This search concerns HfNbO4 (R-3m): which biaxial strain in the (0001) plane gives a volume per atom of 10.616 Å³, within 0.010 Å³? Each run is a PET-OMat-S calculation in UPET. Only the settings -3, -2, -1 and 0 % are available, so the search is limited to these values.

The first run, at 0 %, gives 10.788 Å³.

The value so far is too high. Since stretching a crystal usually gives it more volume, we move to -2 %, which gives 10.613 Å³.

The result matches the target within the tolerance, so we stop here.

The runs, interpolated, would give exactly 10.616 Å³ at about -1.97 %.